**Finding a chosen Debye temperature among crystals that contain zinc**

Using SevenNet with SevenNet-0, candidates among 8 crystals that contain zinc are calculated one by one until one has a Debye temperature of 207 K, within 9 K. The table below gives the mean nearest-neighbour distance of the candidates as found in earlier calculations.

| candidate | structure | mean nearest-neighbour distance (Å) |
|---|---|---|
| Zn2GeSnAs4 | I-4 | 2.510 |
| Sc2ZnN2F2 | F-43m | 2.160 |
| ScZnInO4 | R3m | 2.055 |
| Na2ZnGeO4 | C222_1 | 1.934 |
| MgZn6CdO8 | Cm | 2.012 |
| YZn | CsCl type | 3.102 |
| Zn2CdHgS4 | P3m1 | 2.415 |
| CaZn2O3 | I4/mmm | 2.116 |

Earlier results for crystals that contain zinc show that those with a larger mean nearest-neighbour distance mostly have a lower Debye temperature. This guides the choice.

1. For Sc2ZnN2F2, taken first, the Debye temperature is 368 K.
2. To bring the value down, Zn2CdHgS4 is chosen (mean nearest-neighbour distance 2.415 Å, larger). Result: 230 K.
3. The last two results, joined by a straight line, point to a mean nearest-neighbour distance of about 2.458 Å. Taking Zn2GeSnAs4, at 2.510 Å, gives 195 K.

Closest so far: Zn2GeSnAs4, at 195 K. The search rule and the results point to a mean nearest-neighbour distance from 2.415 Å to 2.510 Å for the wanted crystal, and no untried candidate has one in that range. Search closed after three runs with no crystal found.